## Tuning the minimum direct gap of WO3 (ReO3 type) by means of the pressure

The aim here is to find the pressure at which WO3 (ReO3 type) has a minimum direct gap of 1.741 eV, within 0.006 eV, using MS-B86bl calculations in VASP. The permitted settings are fixed at 0, 5, 10 and 20 GPa, and no other values can be requested.

The search begins with a run at 10 GPa. The result is 1.815 eV. Since the value is too high and one run gives no sense of direction, 5 GPa is tried next. The result is 1.782 eV. A linear estimate from the last two results puts the target at roughly -1.2 GPa, so the next run is at 0 GPa. It gives 1.744 eV. This lies within the tolerance, so the search ends.